Which biaxial strain in the (0001) plane gives Ge7C (P3m1) a density of 5.421 g/cm³? A deviation of up to 0.010 g/cm³ is accepted. The density is calculated with PET-MAD-S 1.6 in UPET. The available settings are -1.6, -0.8, 0, +0.8 and +1.6 %. No others can be computed.

The first setting tried is -1.6 %. It yields 5.521 g/cm³.
The result is too high, and stretching a crystal usually lowers its density. So -0.8 % is the next setting. It yields 5.450 g/cm³.
The direction was right, the step too small. Next is 0 %, which gives 5.380 g/cm³.
No available setting works. The results for -0.8 % and 0 % straddle the target of 5.421 g/cm³, yet neither is within the tolerance. We report -0.8 %, which gives 5.450 g/cm³. A linear estimate places the target at about -0.47 %.